**Finding the strain along [001] under uniaxial stress that gives TaNb3Bi2As2 (Pmm2) a chosen volume per atom**

At which strain along [001] under uniaxial stress does the volume per atom of TaNb3Bi2As2 (Pmm2) reach 20.591 Å³, within 0.010 Å³? We answer this with MACE-MPA-0 calculations in MACE. We can run the calculation only at 0, +1.5, +3 and +4.5 %.

We begin at 0 % and obtain 20.305 Å³. The value so far is too low. Since stretching a crystal usually gives it more volume, the next run moves to +3 %, which gives 20.498 Å³. A straight line through the last two runs reaches the target at about +4.4 %. The nearest available setting is +4.5 %, and it gives 20.589 Å³. The value falls within the tolerance, which concludes the search.

The table that follows records each of these runs, arranged in the order in which they took place.

| strain (%) | volume per atom (Å³) |
|---|---|
| 0 | 20.305 |
| 3 | 20.498 |
| 4.5 | 20.589 |